## Reaching a target volume per atom in ScAlN2 (R-3m) by varying the biaxial strain in the (0001) plane

Which biaxial strain in the (0001) plane gives ScAlN2 (R-3m) a volume per atom of 9.48 Å³, within 0.02 Å³? We find out by calculation with AM05 in VASP 6.6.1. Only the settings -2.4, -1.6, -0.8 and 0 % are open to us.

The first run, at -0.8 %, gives 9.62 Å³. So far the value is too high. We know that stretching a crystal usually gives it more volume. The search therefore moves to -2.4 %. The result is 9.37 Å³. The last two runs define a straight line. That line hits the target at roughly -1.70 %. The run at -1.6 %, the nearest setting, gives 9.49 Å³. This meets the target within the tolerance. The search took three runs.

Below, each run appears once, in the order in which it was made.

| strain (%) | volume per atom (Å³) |
|---|---|
| -0.8 | 9.62 |
| -2.4 | 9.37 |
| -1.6 | 9.49 |